Among 11 films with (11-20) faces, I looked for one with an electron affinity of 0.73 eV to within 0.10 eV. The calculations were done with AM05 in SIESTA, one candidate at a time. The crystal structures were relaxed beforehand with a different method, PBEsol. From earlier calculations, the band gap of each candidate is already known. Here they are:

| candidate | crystal structure | film | band gap (eV) |
|---|---|---|---|
| Ge3TeSeS(11-20) | P3m1 | 7.9 Å | 0.8 |
| NbCuO3(11-20) | R-3c | 7.7 Å | 1.0 |
| ZnCdSe2(11-20) | R3m | 8.3 Å | 1.9 |
| AlInP2(11-20) | R3m | 6.0 Å | 0.5 |
| LuYO3(11-20) | P6_3/mmc | 7.3 Å | 2.9 |
| InGaZnO4(11-20) | R3m | 8.3 Å | 1.5 |
| Al2GaIn2As5(11-20) | R3m | 4.1 Å | 1.8 |
| ZnHgS2(11-20) | P3m1 | 7.9 Å | 1.9 |
| GeSn4Te4Se(11-20) | R3m | 4.3 Å | 0.8 |
| K5Br2Cl3(11-20) | R-3m | 9.0 Å | 4.6 |
| CdSnO3(11-20) | R-3 | 5.5 Å | 1.4 |

In earlier results for films with (11-20) faces, the ones with a larger band gap were mostly the ones whose electron affinity was smaller, and that guided the order of the search.

The first candidate was GeSn4Te4Se(11-20), with an electron affinity of 3.68 eV.

The result lies above the target. The next candidate was K5Br2Cl3(11-20), with a larger band gap of 4.6 eV, and it gave 0.73 eV.

Since that is close enough to 0.73 eV, this crystal is the one the search was meant to find, and the search ends after two runs.